### A search among crystals of space group Fm-3m for a wanted value of maximum zone-centre phonon frequency without LO shift

The question is which of 15 crystals of space group Fm-3m has a maximum zone-centre phonon frequency without LO shift of 815.5 cm⁻¹, within 20.0 cm⁻¹. The maximum zone-centre phonon frequency without LO shift was calculated for one candidate at a time, with PET-OMAD-S in UPET.

Earlier calculations provide the mean nearest-neighbour distance for every candidate, as shown in the following table.

```
candidate,mean nearest-neighbour distance (Å)
ScPb2BiS6,2.67
Ba2ZnWO6,2.14
ScF3,2.28
Cs2InAgCl6,2.77
Sr6TiO8,2.27
Sr2CuWS6,2.53
LiW2O6,2.00
Li3Sb,2.81
Cs2NaYF6,2.39
KNaZn2F6,2.18
Sr6HfO8,2.33
Ba2LaSbS6,2.71
Sr6ZrO8,2.34
Cs2SnI6,3.14
CaMoPb2O6,2.14
```

The choice of the next candidate is guided by earlier results for crystals of space group Fm-3m, in which a larger mean nearest-neighbour distance mostly coincided with a lower maximum zone-centre phonon frequency without LO shift.

The calculation for ScPb2BiS6, the first candidate, gives 388.6 cm⁻¹. Since the result is below the target, I chose a crystal with a smaller mean nearest-neighbour distance, namely Ba2ZnWO6 (2.14 Å), which gave 803.4 cm⁻¹. This crystal is accordingly the one that was being looked for, and no further candidates need to be examined.